For Mo4Te3SeS4 (Pm), we look for the biaxial strain in the (001) plane at which the volume per atom comes to 20.978 Å³, allowing 0.020 Å³ either way. We use PET-OMat-S+D3(BJ) in UPET 0.3.1 for each calculation. The available settings are -0.5, 0, +0.5 and +1 %, and runs can only be done at these values.

At -0.5 %, the first calculation gives 20.492 Å³.

The current result is too low. We can use what we know, namely that stretching a crystal usually gives it more volume, to pick +0.5 % as the next setting. It gives 20.823 Å³.

With a straight line through the two latest results, we expect the target near +0.97 %. The nearest setting we have is +1 %, and there we get 20.986 Å³.

That is close enough to the target of 20.978 Å³, so the search stops here after three runs.